Task: find the strain along [100] under uniaxial stress at which the volume per atom of FeCo3Ni3Ru (P-4m2) reaches 11.484 Å³, within 0.006 Å³. Each trial is a MACE-MPA-0 calculation in MACE. Keep in mind that calculations are possible at -2, -1, 0, +1 and +2 % only.

The first run, at 0 %, gives 11.514 Å³. So far the result is too high, and it is known that stretching a crystal usually gives it more volume. The search therefore continues with −2 % and obtains 11.457 Å³.

The last two runs, joined by a straight line, point to about −1.1 %. At −1 %, the nearest setting available, the result is 11.483 Å³. The target of 11.484 Å³ is now met within the tolerance, and the search is complete.